# Setting the lattice parameter c of SnC (P6_3mc) through the pressure

Goal: the pressure at which SnC (P6_3mc) has a lattice parameter c of 11.3368 Å, within 0.0200 Å. Calculations with PBEsol in GPAW. Runs are possible only at 0, 4, 8, 12 and 16 GPa.

The first setting, 0 GPa, gives 11.6126 Å.

So far the value is too high. It is known that pressure usually shortens the lattice parameters, so the next run uses 8 GPa and gives 11.4139 Å.

By a linear estimate the target lies at about 11.1 GPa. Next run at 12 GPa, the nearest setting: 11.3305 Å.

This is within tolerance, and the search ends after three runs.